Using GFN1-xTB in tblite, I vary the biaxial strain in the (11-20) plane until the in-plane stress of AlInP2 (P3m1) is 2.40 GPa to within 0.20 GPa. Runs are possible at -2, -1, +1 and +2 % and at no other setting.

Starting at -2 %, I get -2.41 GPa. Result is too low. From physics, more stretching needs more tensile stress. Next I ran -1 %, and it gave -1.24 GPa. The last two runs, joined by a straight line, point to about +2.1 %. The closest I can take is +2 %, which gives 2.49 GPa. That matches 2.40 GPa within tolerance. Done.